# The minimum direct gap of GaN (wurtzite) as the biaxial strain in the (11-20) plane is varied

In this exercise we ask at which biaxial strain in the (11-20) plane the minimum direct gap of GaN (wurtzite) reaches 2.804 eV, within 0.030 eV. We answer the question with G0W0@PBE calculations in VASP. All calculations start from structures that were relaxed with PBE in a previous step. Keep in mind that runs are available only at -3, -1.5, 0, +1.5 and +3 %, so the answer has to be one of these values.

A first run at 0 % gives a value of 2.750 eV.

This is too low, and from a single run we cannot tell which way to go, so we make a second run at -1.5 %. It gives 2.821 eV.

That is close enough to the target of 2.804 eV, and the search stops after two runs.